Search over biaxial strain in the (001) plane for a target strain normal to the plane in TiVSi4 (F222)

We want to know the biaxial strain in the (001) plane at which TiVSi4 (F222) has a strain normal to the plane of 1.081 %, to within 0.100 %. The runs below were done with PBEsol in Quantum ESPRESSO 7.5. Keep in mind that runs exist for -3, -1.5, +1.5 and +3 % only.

The search begins with a run at −1.5 %. The result is 0.512 %.

At this point the result is too low. It is known that a crystal that is stretched in a plane usually gets thinner across it. The search therefore continues with −3 %, and the value becomes 1.062 %.

The result lies within the tolerance, and no further runs are needed.